At which biaxial strain in the (0001) plane does the mean nearest-neighbour distance of Sn2TeSeS2 (P3m1) reach 2.6873 Å, within 0.0020 Å? We answer this with PBE+D3(BJ) calculations in VASP 6.6.1. We can run the calculation at -2, -1, 0, +1 and +2 %, but not at any other setting.

We start at 0 % and obtain 2.7045 Å. Setting -2 % is tried next and gives 2.6864 Å. The choice follows from the last result being too high, since stretching a crystal usually moves its atoms apart. This is within the tolerance, so the search stops here.